The task: find, among 12 crystals of space group P4/mmm, one with a shear modulus of 134.5 GPa, to within 7.0 GPa. Each candidate is calculated separately with PBEsol in VASP 6.6.1.

We already know the volume per atom of every candidate from earlier calculations. Here they are.

| candidate | volume per atom (Å³) |
|---|---|
| FePd | 13.06 |
| Co2NiIr | 11.43 |
| BaSrCl4 | 29.78 |
| Ti2NbAl5 | 15.74 |
| InNi2Au | 14.15 |
| Ba2NbVO6 | 12.96 |
| HfWC2 | 11.06 |
| Ga2InCu | 17.42 |
| ZrHfCN | 12.02 |
| Hf2AlCu | 17.12 |
| CoNi2Pt3 | 12.86 |
| CsPbBr2Cl | 38.76 |

For crystals of space group P4/mmm, a larger volume per atom mostly means a lower shear modulus. We use this to choose the next candidate. First candidate: CoNi2Pt3. Result: 111.7 GPa. The result is below the target. Next: a crystal with a smaller volume per atom, namely Co2NiIr (11.43 Å³). Result: 130.0 GPa. So this is the crystal we were looking for.